The search covers 11 point defects in crystals that contain niobium and seeks a defect formation energy of 1.47 eV, within 0.20 eV, using r2SCAN in the unnamed plane-wave code for one candidate after another.

The following table gives the maximum shift of a host atom of each candidate from earlier calculations.

```
candidate,crystal structure,defect,max. shift of a host atom (Å)
Ta5NbC3,Cm,"Nb-on-C antisite (next to 1 Nb and 5 Ta), cell of 36 atoms",0.66
Nb3Ag,P2/m,"Ag vacancy, cell of 31 atoms",0.19
NbMo2CN2,P3m1,"N interstitial, cell of 25 atoms",0.51
Ta2Nb3N5,P-6m2,"Nb vacancy (site 2 of 2), cell of 39 atoms",0.16
NbSbO4,Pna2_1,"Sb vacancy, cell of 47 atoms",1.00
ScNbInC,P6_3mc,"Nb vacancy, cell of 31 atoms",0.12
Zr2Hf2NbN5,R3m,"N vacancy (next to 3 Hf and 3 Nb), cell of 39 atoms",0.09
TaNbC2,P-6m2,"C vacancy (next to 2 Nb and 3 Ta), cell of 47 atoms",0.10
Nb2AsP,Imm2,"P-on-As antisite, +2% biaxial strain in the (001) plane, cell of 36 atoms",0.05
TaNbP2,Cm,"Ta interstitial, cell of 37 atoms",1.60
Nb2MoN3,Cmcm,"Nb vacancy, cell of 35 atoms",0.11
```

The search relies on a trend from earlier results for point defects in crystals that contain niobium: where the maximum shift of a host atom is larger, the defect formation energy is mostly higher as well.

1. Starting with the Ag vacancy in Nb3Ag, the search obtains 2.33 eV.
2. The value is too high, so the P-on-As antisite in Nb2AsP, with a smaller maximum shift of a host atom of 0.05 Å, comes next and gives -0.48 eV.
3. The last two results, joined by a straight line, point to a maximum shift of a host atom of about 0.15 Å. The Nb vacancy in Ta2Nb3N5 (0.16 Å) lies nearest and gives 3.96 eV.
4. A straight line through the last two results reaches the target at a maximum shift of a host atom near 0.10 Å. Nearest among those left is the C vacancy in TaNbC2 (0.10 Å), with a result of 1.56 eV.

With this match, the search concludes after four runs.